For ZnS (wurtzite), we want the pressure at which its density equals 4.798 g/cm³ within 0.020 g/cm³. Runs with LDA in GPAW settle this. Only the settings 0, 2.5, 5 and 10 GPa were available for the calculations.

We start at 5 GPa, which gives 4.613 g/cm³.

The value so far is too low. Since pressure raises the density, the next setting should lie on the side that corrects this, so we try 10 GPa, which gives 4.811 g/cm³.

With this result inside the tolerance, we can stop the search.